# Target mean nearest-neighbour distance for Y2Zr2O7 (Fd-3m) and the biaxial strain in the (001) plane that gets there

The question is at what biaxial strain in the (001) plane the mean nearest-neighbour distance of Y2Zr2O7 (Fd-3m) reaches 2.1121 Å, to within 0.0009 Å. It is answered by calculations with PBEsol in the unnamed code. Worth bearing in mind that runs are limited to -2.4, -1.6, -0.8 and 0 %.

The first run, at 0 %, gives 2.1246 Å.
−1.6 % was chosen next because stretching a crystal usually moves its atoms apart and the last value was too high. It comes out at 2.1127 Å.
Inside the tolerance, so no further runs are needed. Two runs in all.